# Biaxial strain in its plane and the band gap of GaIn5Se6 (single layer)

For GaIn5Se6 (single layer), the biaxial strain in its plane is sought that gives a band gap of 1.195 eV to within 0.040 eV. Each setting is evaluated with PBE in VASP. Calculations are available only at 0, +1.2, +2.4 and +4.8 %, so the question can be answered only for these settings.

Starting at +4.8 %, the calculation returns 0.658 eV. Because the opening run at the extreme end of the range already produced a value below the target, the search could move in one direction only. At +1.2 % the result was 1.208 eV.

Since the target of 1.195 eV is met within the tolerance, the search stops here. An interpolation between the calculated points places exactly 1.195 eV at about +1.29 %.